The task is to find the share of Ba replaced by Sr that brings the lattice parameter c of Ba2In2O5 (Ima2) to 5.925 Å, within 0.007 Å. Each run is a SevenNet-0 calculation in SevenNet 0.13.0. Runs are available only at 0, 25, 50, 75 and 100 %.

The starting point is 0 %. There the value is 6.065 Å. The search starts at the edge of the range of settings. That first value is already too high. So every remaining candidate lies on one side. Next comes 25 %. The result is 6.028 Å. Draw a straight line through the last two results. It meets the target near 95 %. We run the nearest setting, 100 %, and get 5.923 Å. The result is close enough to 5.925 Å. The search is complete after three runs.